**Finding the pressure that gives TaAlCoRu (P4mm) a target lattice parameter c**

We determine the pressure at which TaAlCoRu (P4mm) has a lattice parameter c of 5.751 Å. The tolerance is 0.002 Å. Calculations use PBEsol as implemented in VASP. Calculations are available only at 0, 2, 4 and 6 GPa.

We start at 0 GPa. This gives 5.796 Å. The current result is too high. It is known that pressure usually shortens the lattice parameters. This points to 2 GPa, which yields 5.780 Å.

We draw a straight line through the last two results. It reaches the target at about 5.6 GPa. At 6 GPa, the nearest option, we obtain 5.751 Å. The target, 5.751 Å, is thus met within the tolerance. In total the search took three runs.

The full sequence of runs is summarized below.

```
pressure (GPa)	c (Å)
0	5.796
2	5.780
6	5.751
```